To identify which of 13 crystals of two elements has a maximum zone-centre phonon frequency without LO shift of 350.1 cm⁻¹, within 10.0 cm⁻¹, candidates are calculated singly with PBE in CP2K. For each candidate, the volume per atom from previous calculations is given in the table below.

```
candidate	volume per atom (Å³)
YBi (rock salt)	32.1
Li4Au (R-3m)	18.3
TaW5 (Cmmm)	16.3
SiC (rock salt)	8.3
YCu (CsCl type)	21.2
PbBi (rock salt)	35.0
ZrGa (WC type)	20.2
MoP (I4_1md)	14.6
HfS2 (P4_2/nmc)	20.3
LuSi2 (P6/mmm)	18.3
AlFe (CsCl type)	11.8
SiC (zinc blende)	10.5
PdTe2 (CdI2 type)	26.0
```

Earlier results for crystals of two elements show that a larger volume per atom mostly comes with a lower maximum zone-centre phonon frequency without LO shift. This trend guides the choice of candidates.

For SiC (zinc blende), the first candidate, the maximum zone-centre phonon frequency without LO shift comes out as 780.6 cm⁻¹. Too high. Moving to a larger volume per atom, the next candidate is PdTe2 (26.0 Å³), with a result of 177.3 cm⁻¹. Linear estimation from the last two results places the target near a volume per atom of 21.6 Å³. The closest remaining candidate is YCu, at 21.2 Å³, which gives 134.4 cm⁻¹. For YCu, the result departed from the target, in contrast to the expected trend. This shows that the volume per atom alone does not decide the result. The search continues. Since the value falls short of the target, a crystal with a smaller volume per atom is chosen next. This is AlFe, at 11.8 Å³, which gives 349.9 cm⁻¹. This matches the target within the tolerance, so this crystal is the one sought.